In this example we had 12 crystals that contain tin and wanted to find one with a mean nearest-neighbour distance of 2.021 Å, within 0.030 Å. We calculated the mean nearest-neighbour distance with LDA in SIESTA, one candidate at a time. We already had the mean atomic mass of all candidates, as shown in the table below.

| candidate | structure | mean atomic mass (u) |
|---|---|---|
| Ge4SnTe4Se | Cm | 99.86 |
| LiAu2Sn2Pb | R3m | 140.92 |
| NiAg5Sn2 | Pmm2 | 104.43 |
| SiSn | Cm | 73.40 |
| Ni3CuSn2 | P6/mmm | 79.51 |
| Sn2OF5 | C2/m | 43.55 |
| PtSnTe4 | P2/m | 137.36 |
| InNiSn2 | P-6m2 | 102.73 |
| SnSb5 | R32 | 121.25 |
| TaSn2SbO6 | I4/m | 63.61 |
| SiSnAs2 | I-42d | 74.16 |
| GeSnO4 | Cmmm | 42.56 |

Among crystals that contain tin, a higher mean atomic mass had mostly gone together with a larger mean nearest-neighbour distance in earlier results. This pattern helped us decide which candidate to try.

The search started with TaSn2SbO6. The calculation gave 2.111 Å. Since the value was too high, the next candidate needed a lower mean atomic mass. We took Sn2OF5 (43.55 u), which gave 2.015 Å. Since this matched the target of 2.021 Å closely enough, we had found the crystal we wanted.